Finding the pressure that gives ScAl2 (cubic Laves) a wanted lattice parameter a

For ScAl2 (cubic Laves), we look for the pressure that brings the lattice parameter a to 7.457 Å, within 0.010 Å. Each setting is calculated with PBE, using Quantum ESPRESSO. Possible runs are restricted to the settings 0, 2.5, 5 and 10 GPa.

We start at 10 GPa and obtain 7.345 Å. The value so far is too low. Since pressure usually shortens the lattice parameters, the next setting should lie on the side that corrects this, so the next run uses 5 GPa. It gives 7.451 Å. With this, the target 7.457 Å is met within the tolerance. The search is complete.